# Screening crystals that contain scandium by maximum zone-centre phonon frequency without LO shift

The task is to find which of 14 crystals that contain scandium has a maximum zone-centre phonon frequency without LO shift of 339 cm⁻¹, within 10 cm⁻¹. We calculate the maximum zone-centre phonon frequency without LO shift for one candidate at a time with PET-OMAD-S in UPET.

Earlier calculations give the bulk modulus for each of the candidates, as listed below.

```
candidate	bulk modulus (GPa)
YSc3InN5 (Imm2)	184.8
LaScO3 (P-6m2)	124.7
YScN2 (R3m)	126.3
ScInN2 (C2)	178.6
Sc2Ga2InN5 (C2/m)	194.5
Sc3GaSi (Pm-3m)	60.0
ScGaAsP (R3m)	64.3
Y2Sc5N7 (C2/m)	187.7
CsScSe2 (R-3m)	41.8
ScAlN2 (P-4m2)	166.8
Cs2ScCuCl6 (P-3m1)	16.9
YScInN3 (I4mm)	169.8
ScAlIn2N4 (Cmmm)	199.0
Sc3GaIn2N6 (C2/m)	192.4
```

The choice is guided by what earlier results show for crystals that contain scandium: where the bulk modulus is higher, the maximum zone-centre phonon frequency without LO shift is mostly higher as well.

The search begins with ScAlN2. Its maximum zone-centre phonon frequency without LO shift is 658 cm⁻¹. To bring the result down, we choose CsScSe2, whose bulk modulus of 41.8 GPa is lower. Its result is 269 cm⁻¹. Drawing a straight line through the last two points, we expect the target near a bulk modulus of 64.3 GPa. We pick ScGaAsP (64.3 GPa), the nearest remaining, and get 336 cm⁻¹. This crystal meets the target of 339 cm⁻¹ within the tolerance, so we stop after three runs.